Among 10 crystals that contain tin, one with a volume per atom of 24.9 Å³ to within 0.5 Å³ is sought. Each candidate in turn is calculated with CHGNet 0.3.0 in the chgnet package. For all candidates, the mean atomic mass is known beforehand. It is listed below.

```
candidate    structure  mean atomic mass (u)
NiSnPF          P4/mmm                 56.84
GeSnSe2           R-3m                 87.32
GeSn2C          Pmn2_1                 80.52
V3SnO8            Immm                 33.29
BaSnO3            I4/m                 60.81
ZrMn6Sn6        P6/mmm                 87.16
Li5CdAg6Sn4       Fmm2                 79.32
Ge9Sn             Imm2                 77.24
MnCu2SnS4          I-4                 53.62
Sr2TiSnO6         I4/m                 43.78
```

Among crystals that contain tin, a higher mean atomic mass has mostly gone together with a larger volume per atom in earlier results, and the choice of candidates follows this trend.

1. Sr2TiSnO6 is taken first, with a result of 13.0 Å³.
2. The result is too low. The next candidate therefore has a higher mean atomic mass: GeSnSe2, at 87.32 u, which gives 25.1 Å³.

With this result the search is complete after two runs, and this crystal is the one sought.